The aim was to find the strain along [100] under uniaxial stress at which the uniaxial stress of MnFeCo (I4mm) reached -1.529 GPa, within 0.300 GPa. This was answered with PBEsol calculations in VASP. Only the settings -2, -1, +1 and +2 % were available for the runs.

At +2 %, the first run gave 2.728 GPa. The result up to this point was too high, and more stretching needs more tensile stress. The search therefore went on with +1 %, which gave 1.404 GPa. A straight line through the last two runs reached the target at about -1.2 %. The nearest setting available, -1 %, gave -1.544 GPa. The value lay within the tolerance, which ended the search.

A record of all runs, in the order in which they were performed, is given below.

<table>
<tr><th>strain (%)</th><th>uniaxial stress (GPa)</th></tr>
<tr><td>2</td><td>2.728</td></tr>
<tr><td>1</td><td>1.404</td></tr>
<tr><td>-1</td><td>-1.544</td></tr>
</table>